## Searching crystals of space group P6_3/mmc for a chosen electronic permittivity

We searched 11 crystals of space group P6_3/mmc for one with an electronic permittivity of 6.8, within 0.2, computing the electronic permittivity of each candidate in turn with r2SCAN+D3(BJ)-ATM in the unnamed plane-wave code.

Earlier calculations give the minimum direct gap of each candidate, listed below.

```
candidate  minimum direct gap (eV)
LiNbO2                       1.852
YCuO2                        3.019
MoS2                         1.740
LaAgO2                       3.414
RbScO2                       1.779
ScAuO2                       2.335
AlCuO2                       2.817
WS2                          1.888
AlCuS2                       1.949
AlCuSe2                      1.528
CuScO2                       2.574
```

Among crystals of space group P6_3/mmc, a larger minimum direct gap has mostly gone with a lower electronic permittivity in earlier results, and this guides which candidate to try.

Starting with AlCuO2, we obtain 5.3. As this falls short of the target, we moved to ScAuO2, a crystal with a smaller minimum direct gap (2.335 eV), which gives 6.7. That is close enough to the target, 6.8, and the search ends with this crystal after two runs.